For TaN (WC type), I'm looking for the strain along [1-100] under uniaxial stress that gives a volume per atom of 10.89 Å³ ± 0.01 Å³, using MACE-MPA-0 in MACE. For this check, the available settings are 0, +0.8, +1.6 and +2.4 %, so the answer has to come from one of those.

The first calculation, at 0 %, gives 10.86 Å³. The value so far is too low. Since stretching a crystal usually gives it more volume, the next run goes to +1.6 %, which gives 10.93 Å³. A straight line through the last two runs reaches the target at about +0.69 %. The nearest available setting is +0.8 %, which gives 10.89 Å³. That is within the tolerance, so the search stops here.